**Searching crystals of space group Pmma for a target lattice parameter c**

This search covered 16 crystals of space group Pmma and sought a lattice parameter c of 6.828 Å, within 0.050 Å. Each candidate was calculated individually with PBE+U using VASP.

For all candidates, the mean atomic mass was available beforehand and is listed below.

```
candidate   mean atomic mass (u)
RbMn3F10                   31.45
RbSc2VF10                  29.74
SrScFe2O5                  36.03
RbInNi2F10                 36.26
BaVF5                      40.47
CsMn2InF10                 39.11
RbCr3F10                   30.82
BaLaFe2O5                  51.99
EuZn4Co                    78.74
EuAl4Pd                    61.05
RbIn2FeF10                 40.07
EuAl4Rh                    60.47
GdIn3AgRh                 118.75
CsScFe2F10                 34.25
EuAl3GaRh                  67.59
KScV2F10                   26.85
```

Candidates were chosen according to earlier findings for crystals of space group Pmma, in which a higher mean atomic mass mostly accompanied a larger lattice parameter c.

The calculation for EuAl3GaRh, the first candidate, yielded 7.145 Å. Since the value exceeded the target, the next candidate was chosen with a lower mean atomic mass. The calculation for BaLaFe2O5 (51.99 u) yielded 7.809 Å. The result for BaLaFe2O5 moved away from the target, contrary to the rule of thumb, so the mean atomic mass did not determine the outcome alone. The search continued. As the result was too high, KScV2F10 followed, with a lower mean atomic mass of 26.85 u. It gave 6.485 Å. The last two results, joined by a straight line, pointed to a mean atomic mass of about 33.36 u. Among those left, CsScFe2F10 was closest at 34.25 u, and it gave 6.820 Å. This crystal was accordingly the one sought, and no further candidates were examined after four runs.